The search seeks, among 14 films with (010) faces that contain tungsten, one with a work function of 4.3 eV to within 0.1 eV, calculating each candidate in turn with PBE in the unnamed plane-wave code. Earlier calculations give the following mean nearest-neighbour distances for the candidates.

```
candidate           crystal structure                     film  mean nearest-neighbour distance (Å)
TiWSi2(010)                         –    8 Å, W at the surface                                2.635
Pt2W10Si15Ge3(010)                  –  12 Å, Pt at the surface                                2.574
Ti3WCN(010)                      Imm2                    4.3 Å                                2.059
Hf2TiWC4(010)                    C2/m                    6.4 Å                                2.078
TaWMo2(010)                      Cmm2                   11.4 Å                                2.718
Zr3TiRuW2Si2(010)                   –  12 Å, Ti at the surface                                2.583
ZrTaW2Si4(010)                      –  10 Å, Ta at the surface                                2.496
WMoSi2Ge2(010)                     Cm                    6.6 Å                                2.581
TiAl4W(010)                      Amm2                    7.7 Å                                2.692
WSiGe(010)                       Pmmn                   12.1 Å                                2.618
AlWMo2N4(010)                      Cm                    4.6 Å                                1.906
Hf2W10Si15Ge3(010)                  –  12 Å, Hf at the surface                                2.569
ZrWSi2(010)                    Pmc2_1                    5.0 Å                                2.528
ZrWSi2Ge2(010)                   Amm2                    7.1 Å                                2.609
```

For films with (010) faces that contain tungsten, earlier results indicate that the work function mostly rises with the mean nearest-neighbour distance: a larger mean nearest-neighbour distance usually means a larger work function. This informs the selection.

1. Starting with Zr3TiRuW2Si2(010), the result is 3.6 eV.
2. Too low, so the search turns to a larger mean nearest-neighbour distance, choosing TaWMo2(010) (2.718 Å), which gives 4.6 eV.
3. From the last two results, a linear estimate gives a mean nearest-neighbour distance of about 2.678 Å. The closest candidate left is TiAl4W(010) (2.692 Å), which gives 4.3 eV.

This crystal meets the criterion, and the search concludes after three runs.